Calculations with PBEsol, run in the unnamed plane-wave code, are used to locate the pressure at which the volume per atom of Nb2AlC (P6_3/mmc) comes to 14.017 Å³, with a tolerance of 0.020 Å³. Calculations are available at 0, 2, 4 and 6 GPa and at no other settings.

We begin at 2 GPa, where the calculation yields 14.168 Å³. It is known that pressure lowers the volume per atom. Given a value that is too high, the search turns to 6 GPa, where the result is 13.889 Å³.

A straight line through the last two runs reaches the target at about 4.2 GPa. The nearest available setting is 4 GPa, which gives 14.025 Å³. Thus 4 GPa is the setting sought, with a value of 14.025 Å³, found after three runs.